Shear modulus of InAs (zinc blende) as a function of share of In replaced by Ga

Which share of In replaced by Ga gives InAs (zinc blende) a shear modulus of 36 GPa, within 1 GPa? This is found by calculation, with r2SCAN in GPAW 26.7.0. Calculations are limited to 0, 25, 50, 75 and 100 %.

First run at 100 %: the result is 48 GPa. 75 % comes next and gives 41 GPa. The opening run, made at the end of the range, came out too high, which left only one direction to search.

Drawing a straight line through the last two results puts the target near 57 %. At 50 %, the nearest available, the value is 36 GPa. The result is within the tolerance. The search is complete after three runs.